Searching crystals of three elements for a given effective electron mass

Which of these 15 crystals of three elements reaches an effective electron mass of 0.155 mₑ, within 0.030 mₑ? Candidates are calculated singly with BLYP in SIESTA. All crystal structures had first been relaxed with PBEsol. Below, band gap for each candidate, taken from earlier calculations.

\begin{tabular}{lrr}
\hline
candidate & structure & band gap (eV) \\
\hline
HfGeO4 & P-4m2 & 1.04 \\
Zn3Cd5S8 & Cm & 1.55 \\
Y2Cl3F3 & P-6m2 & 4.14 \\
Si3SnO8 & Pmmm & 3.03 \\
ScInO3 & R32 & 2.99 \\
Hf3Ge3N8 & R3 & 1.30 \\
GaAlN2 & P-4m2 & 3.15 \\
ZrSiC2 & P6\_3mc & 0.92 \\
MgPb6Se7 & R-3m & 0.45 \\
Hf3GeO8 & Pmm2 & 2.05 \\
Al3InO6 & Cm & 3.43 \\
Lu2Cl3F3 & P-6m2 & 4.25 \\
AlInO3 & R32 & 2.63 \\
Ge3Sn3N8 & Pm & 0.81 \\
Mg2GeO4 & P-3m1 & 3.58 \\
\hline
\end{tabular}

Guide: in earlier results for crystals of three elements, the effective electron mass is mostly larger where the band gap is larger. First, Mg2GeO4. Its effective electron mass comes out as 0.382 mₑ. Since the value is too high, AlInO3 follows, its band gap being smaller at 2.63 eV. It yields 0.275 mₑ. A straight line through the last two results puts the target at a band gap of about 1.56 eV. Of the crystals left, Zn3Cd5S8 comes nearest (1.55 eV), and it gives 0.150 mₑ. This is the one looked for. It agrees with 0.155 mₑ within the tolerance.